### Dependence of the volume per atom of Bi2Sb2Te3Se3 (Cm) on share of Bi replaced by As

At which share of Bi replaced by As does the volume per atom of Bi2Sb2Te3Se3 (Cm) equal 29.15 Å³, within 0.20 Å³? PBE+D3(BJ) calculations in VASP 6.6.1 are used to answer this. Runs are available at 0, 25, 50, 75 and 100 % and at no intermediate or further settings.

Starting at 0 %, the calculated value is 29.77 Å³. The first run used a setting at one end of the available range, and the result was too high. Only settings on one side are therefore left, and 50 % was run next. It gave 28.36 Å³. Drawing a straight line through the last two points puts the target near 22 %. The run at 25 %, the nearest available setting, gives 29.02 Å³. This is within the tolerance, so the search ends after three runs.